## Among crystals of space group Cm: a crystal with a specified density

Among 12 crystals of space group Cm, the task is to find a crystal whose density is 10.228 g/cm³ to within 0.200 g/cm³. The density is calculated with PBEsol, in GPAW 26.7.0, candidate by candidate. The table gives the known mean atomic mass for every candidate.

```json
[
  {"candidate": "Zn2BeHg3Se6", "mean atomic mass (u)": 101},
  {"candidate": "GeSn2Sb", "mean atomic mass (u)": 108},
  {"candidate": "Ge2Sn2Se3S5", "mean atomic mass (u)": 65},
  {"candidate": "Zn3CdSeS3", "mean atomic mass (u)": 60},
  {"candidate": "Au4Pb2SbAsP2", "mean atomic mass (u)": 146},
  {"candidate": "Zr3W3C5", "mean atomic mass (u)": 80},
  {"candidate": "SiGe4C", "mean atomic mass (u)": 55},
  {"candidate": "Ge4TeSe2S5", "mean atomic mass (u)": 61},
  {"candidate": "In3SbTe3Se3", "mean atomic mass (u)": 109},
  {"candidate": "GaIn3Sb2As2", "mean atomic mass (u)": 101},
  {"candidate": "Rb3Ge3I6Br2Cl", "mean atomic mass (u)": 95},
  {"candidate": "Ge2BiSbTe2Se3", "mean atomic mass (u)": 108}
]
```

Among crystals of space group Cm, a higher mean atomic mass has mostly gone with a higher density in earlier results. The choice follows this.

First comes GeSn2Sb. Its density is 7.153 g/cm³. Below target. Next is Au4Pb2SbAsP2, whose mean atomic mass is higher, at 146 u. It returns 10.177 g/cm³. The search ends with this crystal, which meets the target after two runs.